### Selecting from crystals of space group I4/mmm by maximum zone-centre phonon frequency without LO shift

Which of 13 crystals of space group I4/mmm has a maximum zone-centre phonon frequency without LO shift of 303.05 cm⁻¹, within 20.00 cm⁻¹? The maximum zone-centre phonon frequency without LO shift is calculated with r2SCAN in the unnamed plane-wave code, one candidate at a time.

Earlier calculations give the following volume per atom for the candidates.

| candidate | volume per atom (Å³) |
|---|---|
| Hf2Ag | 20.46 |
| Ti3Ru2 | 14.82 |
| Sr2SiO4 | 12.00 |
| Th2BiN2 | 23.43 |
| Fe2NiPt5 | 14.18 |
| Hf2Nb2C3 | 13.37 |
| Ti2Cd | 18.17 |
| LaScPb | 30.36 |
| RuMo2 | 15.15 |
| Hf2TiC3 | 11.79 |
| Al3Mo | 14.90 |
| Ti2MoN3 | 9.68 |
| ZrSi2 | 16.38 |

The choice is guided by earlier results for crystals of space group I4/mmm: where the volume per atom is larger, the maximum zone-centre phonon frequency without LO shift is mostly lower. First: Ti2Cd, with a maximum zone-centre phonon frequency without LO shift of 281.28 cm⁻¹. Below the target. A smaller volume per atom is tried with ZrSi2 (16.38 Å³), which gives 289.26 cm⁻¹. This crystal is the one looked for, found after two runs.